The aim was to find which of 10 crystals of two elements has a volume per atom of 20.86 Å³ to within 0.80 Å³. Candidates were calculated one after another with the unnamed code at the PBE level. The table below summarizes the mean atomic mass of the candidates, which was known prior to the search.

| candidate | structure | mean atomic mass (u) |
|---|---|---|
| AlCo | P4/mmm | 43 |
| Sr4Ir | Pm-3m | 109 |
| MoSi6 | Fm-3m | 38 |
| Al3Ru4 | R-3m | 69 |
| Bi6O | P6/mmm | 181 |
| PdGe5 | F-43m | 78 |
| Bi3F2 | P-3m1 | 133 |
| Cd2Fe | cubic Laves | 94 |
| LaSe | rock salt | 109 |
| KRu | I4/mmm | 70 |

For crystals of two elements, earlier results indicate that the volume per atom is mostly larger when the mean atomic mass is higher. This relation was applied in selecting the candidates.

The first candidate was PdGe5, for which a volume per atom of 32.63 Å³ was obtained. This result is too high, so a crystal with a lower mean atomic mass was chosen next: MoSi6, whose mean atomic mass is 38 u. It gave 20.89 Å³. Since this result lies within the tolerance, the search was concluded with this crystal.